### Finding the biaxial strain in the (100) plane that gives a target volume per atom for Zr3Ge3N8 (C2)

The aim is the biaxial strain in the (100) plane at which Zr3Ge3N8 (C2) has a volume per atom of 12.990 Å³ (tolerance 0.010 Å³). Runs were done with SevenNet-l3i5 in SevenNet 0.13.0. Only -1, -0.5, 0, +0.5 and +1 % can be run, and nothing in between.

First run, at 0 %: 13.041 Å³. The value so far is too high. Since stretching a crystal usually gives it more volume, the next setting to try is −1 %, which gives 12.941 Å³. The last two runs, joined by a straight line, reach the target at roughly −0.51 %. At −0.5 %, the nearest possible setting, the result is 12.992 Å³. That is within the tolerance of the target, so the search stops here after three runs.